Target: band gap of 1.80 eV for Ga3InO6 (Cm), within 0.01 eV. Setting to vary: biaxial strain in the (010) plane. Calculations with PBE in the unnamed plane-wave code. The available settings are -3, -2, -1 and 0 %. Nothing in between can be run.

Initial setting 0 %. Got 1.67 eV. The value from the first run was too low. That run was already at an end of the available settings. So the search moves to the one side left. Next is −1 %, with 1.75 eV. A line through the last two points hits the target near −1.6 %. Closest option is −2 %. Got 1.80 eV. This meets the target of 1.80 eV. Done after three runs.